The target is a volume per atom of 17.333 Å³ for CsPbHCO3 (P-6m2), within 0.070 Å³. The setting to vary is the pressure. Each run uses r2SCAN in VASP. We can run the calculation at 0, 1.5, 3 and 4.5 GPa only.

We begin at 0 GPa and get 17.939 Å³.
The current value is too high. Physics tells us that pressure lowers the volume per atom. This points to 3 GPa, which gives 16.879 Å³.
The last two runs give a straight line. It reaches the target at about 1.7 GPa. We run at 1.5 GPa, the nearest setting, and get 17.362 Å³.
This is within the tolerance. The search ends.